Using the unnamed code with r2SCAN+rVV10, a series of runs for Zn2SiSnO6 (R3) was made to locate the biaxial strain in the (11-20) plane that gives a volume per atom of 10.138 Å³ to within 0.020 Å³. Only the settings 0, +1.2, +2.4 and +3.6 % were accessible in the calculations.

At +2.4 %, the initial value is 10.008 Å³.

Because stretching a crystal usually gives it more volume, a result that is too low points to +3.6 % as the next setting. That run gives 10.150 Å³. Since this is within the tolerance, no further runs are needed, and the search is complete after two runs.